The target is a volume per atom of 8.89 Å³ for SiGeO4 (Cmmm), within 0.01 Å³. The setting to vary is strain along [100] under uniaxial stress. Each run uses PBEsol in GPAW 26.7.0. The settings at which a calculation may be performed are restricted to 0, +1, +2 and +3 %.

The first result is 8.70 Å³. It comes from the run at 0 %. So far the result was too low. It is known that stretching a crystal usually gives it more volume. That pointed to +1 % as the next setting. The run gave 8.77 Å³.

A linear estimate from the last two runs points to about +2.7 %. The run at +3 % is the nearest possible. Its value is 8.90 Å³. The value is close enough to the target. No further runs are needed.